## Finding the biaxial strain in the (10-10) plane that gives Mg3As2 (P-3m1) a desired density

We want to find the biaxial strain in the (10-10) plane at which Mg3As2 (P-3m1) has a density of 3.56 g/cm³, to within 0.01 g/cm³, using PBEsol calculations in VASP. Calculations are available only at the following settings: -2, -1, 0, +1 and +2 %.

A first calculation at 0 % yields 3.52 g/cm³. With the result too low, we can rely on a simple physical fact: stretching a crystal usually lowers its density. The setting that this suggests next is -2 %, and it gives 3.60 g/cm³.

The last two runs, joined by a straight line, suggest about -1.0 %. We therefore try -1 %, the nearest available setting, which gives 3.56 g/cm³. Since this agrees with 3.56 g/cm³ within the tolerance, the search is complete after three runs.